## The share of Ta replaced by Nb at which TaNO (P2_1/c) reaches a target band gap

We determine the share of Ta replaced by Nb at which TaNO (P2_1/c) has a band gap of 1.72 eV. The tolerance is 0.01 eV. Calculations use PBEsol as implemented in GPAW 26.7.0. Calculations are available only at 0, 25, 75 and 100 %.

At 0 %, the first calculation yields 1.83 eV. Starting from the end of the range gives a value that exceeds the target. All remaining settings lie on one side. The next choice is 75 %, giving 1.59 eV. The last two runs define a straight line. This line meets the target at about 34 %. We use 25 %, the nearest available setting, and obtain 1.72 eV. This agrees with the target within the tolerance, and the search ends.